To find the biaxial strain in the (001) plane that brings the mean nearest-neighbour distance of ZrHfSiGeO8 (I-4m2) to 1.791 Å within 0.001 Å, runs with PBE in VASP are made at several settings. Runs could be performed at 0, +1.2, +2.4 and +3.6 % and at no other settings.

At +1.2 %, the first run yields 1.782 Å.
The value so far was too low. Since stretching a crystal usually moves its atoms apart, the next run moved to +3.6 %, which gave 1.796 Å.
Drawing a straight line through the last two results puts the target near +2.7 %, so the next run is at +2.4 %, the closest setting available. It gives 1.791 Å.
That result is within the tolerance, and no further runs were needed.